The question was at which share of Zr replaced by Ta the density of ZrC (rock salt) reaches 6.509 g/cm³, within 0.400 g/cm³. We answered it with PBEsol calculations in the unnamed code. Only the settings 0, 25, 50, 75 and 100 % were available for the runs.

At 25 %, the first calculation gave 8.555 g/cm³. The value was above the target. Since the direction was not yet known, we tried 75 % next and got 12.517 g/cm³. Wrong direction. We switched to the other side with a run at 0 %, which gave 6.739 g/cm³. This was close enough to 6.509 g/cm³, which ended the search after three runs.